**The minimum direct gap of C (diamond) as a function of strain along [110] under uniaxial stress**

This section determines the strain along [110] under uniaxial stress at which C (diamond) attains a minimum direct gap of 5.333 eV, within 0.030 eV, using LDA calculations carried out in PySCF. Geometries were taken from an earlier relaxation with r2SCAN. Calculations are available at -2.4, -1.6, -0.8 and 0 % and at no other settings.

At 0 %, the starting point, the result is 5.570 eV. Too high a value from the first run, made at the end of the available range, leaves only one direction open. The next run therefore uses -0.8 % and gives 5.418 eV. Drawing a straight line through the two latest points, one expects the target at roughly -1.25 %. At -1.6 %, the nearest setting available, the calculation gives 5.261 eV. Between -1.6 % and -0.8 %, two adjacent settings, the target of 5.333 eV is passed, but both results miss it by more than the tolerance. Of these, -1.6 % comes nearest, at 5.261 eV. Linear interpolation places the target at about -1.23 %.